The question addressed here is what share of S replaced by Se gives GeSnS4 (I-4) a formation energy of −0.270 eV/atom, to within 0.005 eV/atom. Each step is a calculation with PBEsol, carried out in GPAW 26.7.0. The available settings are limited to 0, 25, 50, 75 and 100 %.

Starting at 50 %, the value obtained is −0.295 eV/atom.

As the result falls short of the target and one run cannot indicate the way to go, a further calculation is done at 100 %, with a result of −0.250 eV/atom.

A straight line through the last two runs reaches the target at about 78 %. The nearest available setting is 75 %, which gives −0.272 eV/atom.

This meets the target within the tolerance, and the search finished after three runs.